Finding the share of Hf replaced by Zr that gives HfN (rock salt) the wanted volume per atom

We're searching for the share of Hf replaced by Zr that gives HfN (rock salt) a volume per atom of 11.95 Å³, plus or minus 0.02 Å³, by running PBE in Quantum ESPRESSO at several settings. Runs exist for 0, 25, 50, 75 and 100 %. Those are the only settings we can pick from.

We start at 75 % and get 12.06 Å³. The result is too high. To find out which direction helps, we make a second run at 25 %, which comes out at 11.84 Å³. A straight line through the last two results hits the target at roughly 50 %. The nearest setting to that is 50 %, which gives 11.95 Å³. This result is within the tolerance, which ends the search.

Here are all the runs described above, in the order they were made.

```
share replaced (%),volume per atom (Å³)
75,12.06
25,11.84
50,11.95
```